### Finding the pressure that gives CaZn2Sb2 (P-3m1) its target density

We want the pressure at which the density of CaZn2Sb2 (P-3m1) comes to 5.552 g/cm³, give or take 0.008 g/cm³. Calculations with r2SCAN in the unnamed code should tell us. The settings available for runs are 0, 0.5, 1 and 1.5 GPa, and only those.

At 0 GPa, the first result is 5.398 g/cm³. So far the result is too low. We know that pressure raises the density, so that points to 0.5 GPa as the next setting. It gives 5.452 g/cm³.

A linear estimate from the last two points puts the target near 1.43 GPa, so we run the closest setting, 1.5 GPa, and get 5.554 g/cm³. Close enough to the target of 5.552 g/cm³, so we are done after three runs.